### Setting the biaxial strain in the (001) plane so that WMo4As4P (Cm) has the required density

Task: determine the biaxial strain in the (001) plane for which the density of WMo4As4P (Cm) equals 9.22 g/cm³ to within 0.02 g/cm³, using PET-MAD-S 1.6 calculations in UPET. Calculations can only be run at the following settings: 0, +0.8, +1.6 and +2.4 %.

A first calculation at 0 % yields 9.42 g/cm³. The value so far is too high. Since stretching a crystal usually lowers its density, the next setting to try is +1.6 %, which gives 9.22 g/cm³. That lies within the tolerance, and the search is complete after two runs.